This section records a search for the biaxial strain in the (110) plane that brings the density of Mn2Co2N (P4/mmm) to 7.53 g/cm³, with a tolerance of 0.02 g/cm³. All runs use PET-OMat-S in UPET 0.3.1. Calculations are available only at the following settings: -2, -1, 0, +1 and +2 %.

The search begins at +2 %, which gives 7.37 g/cm³. Because stretching a crystal usually lowers its density, a value that is too low points the search towards 0 %, where the result is 7.53 g/cm³. As this falls within the tolerance, the search is complete.